## Among crystals of four elements, a crystal with a given maximum zone-centre phonon frequency without LO shift

To find which of 14 crystals of four elements reaches a maximum zone-centre phonon frequency without LO shift of 445.00 cm⁻¹ within 6.00 cm⁻¹, calculations with Stillinger-Weber in LAMMPS are made candidate by candidate. For each candidate, earlier calculations give the bulk modulus shown in the table.

| candidate | structure | bulk modulus (GPa) |
|---|---|---|
| Zn5Cd5Se8S2 | Cm | 63 |
| Zn3CdHg2Se6 | Cm | 61 |
| Zn2CdHg2S5 | Imm2 | 73 |
| Zn2CdSe2S | Cm | 70 |
| ZnHg3SeS3 | Pm | 69 |
| Zn5CdTe5Se | P3m1 | 53 |
| Zn2CdHgTe4 | I-4 | 48 |
| Zn2Hg3Te4Se | R3m | 48 |
| Zn4CdTeSe4 | Imm2 | 65 |
| Cd4TeSeS2 | P3m1 | 53 |
| Cd4Hg2Se5S | P3m1 | 54 |
| Zn3Hg3TeS5 | P3m1 | 88 |
| Zn5CdTe5S | P3m1 | 57 |
| Cd4Te2SeS | P-42m | 48 |

For crystals of four elements, earlier results indicate that the maximum zone-centre phonon frequency without LO shift is mostly higher where the bulk modulus is higher. The search uses this as a guide.

To begin with, Zn5CdTe5Se is calculated and yields 298.72 cm⁻¹. With the result below the target, Zn3Hg3TeS5 is chosen for its higher bulk modulus of 88 GPa. It gives 441.54 cm⁻¹. Since this is within the tolerance of the target value, this crystal is the one that was looked for, found after two runs.